The question: which of 16 crystals of space group R3m that contain oxygen has a mean nearest-neighbour distance of 1.6350 Å, within 0.0060 Å? We calculate the mean nearest-neighbour distance with SevenNet-0+D3(BJ) in SevenNet, one candidate at a time.

For each candidate we already know the mean atomic mass, shown in the table below.

| candidate | mean atomic mass (u) |
|---|---|
| AlInO3 | 38.0 |
| RbNbO3 | 45.3 |
| KNbO3 | 36.0 |
| YAlO3 | 32.8 |
| Mg2Zn3Cd2O7 | 41.5 |
| BaTiO3 | 46.6 |
| BaSrTi2O6 | 41.7 |
| AlInCdO4 | 45.5 |
| ScInO3 | 41.6 |
| CaHfO2F2 | 48.1 |
| MgZn6O7 | 37.8 |
| Mg2Zn2CdO5 | 37.2 |
| TiSi3O8 | 21.7 |
| MoO2 | 42.6 |
| Mg2Zn3O5 | 32.5 |
| ZnSnO3 | 46.4 |

The choice is guided by earlier results for crystals of space group R3m that contain oxygen, in which those with a higher mean atomic mass mostly have a larger mean nearest-neighbour distance. We begin with Mg2Zn3O5, which gives 1.9824 Å. That is too high, so next we take a crystal with a lower mean atomic mass: TiSi3O8, whose mean atomic mass is 21.7 u. It gives 1.6320 Å. So this is the crystal we wanted, and the search ends here.